**Target density of states near the Fermi level in films that contain tungsten**

The question is which of 9 films that contain tungsten has a density of states near the Fermi level of 0.43 states/eV per atom, within 0.02 states/eV per atom. The density of states near the Fermi level is calculated with PBEsol in Quantum ESPRESSO, one candidate after the other. The following table gives the known mean nearest-neighbour distance of the candidates. All values are from earlier calculations.

| candidate | crystal structure | film | mean nearest-neighbour distance (Å) |
|---|---|---|---|
| Ti2NbW3C6(010) | C2/m | 13.8 Å | 2.1184 |
| W3MoSi8(010) | Immm | 11.7 Å | 2.5509 |
| Ta2W2Mo3(110) | C2/m | 8.7 Å | 2.6303 |
| HfWO4(101) | P4/mmm | 11.5 Å | 2.0625 |
| WMo2(010) | Fmmm | 4.4 Å | 2.5577 |
| NbW2Mo4(0001) | – | 13 Å, Nb at the surface | 2.6323 |
| WMo(010) | Cmmm | 13.4 Å | 2.6713 |
| WMoSi4(110) | Cmme | 7.8 Å | 2.4624 |
| Nb4WO5(110) | – | 10 Å, W at the surface | 1.9921 |

In earlier results for films that contain tungsten, the mean nearest-neighbour distance and the density of states near the Fermi level mostly rise together. A larger mean nearest-neighbour distance points to a higher density of states near the Fermi level. This guides the search.

Candidate 1 is WMo(010), with a result of 0.69 states/eV per atom. The result is above the target. Next is WMoSi4(110), whose mean nearest-neighbour distance is smaller, at 2.4624 Å. It gives 0.42 states/eV per atom. This is the one that was looked for. The search stops after two runs.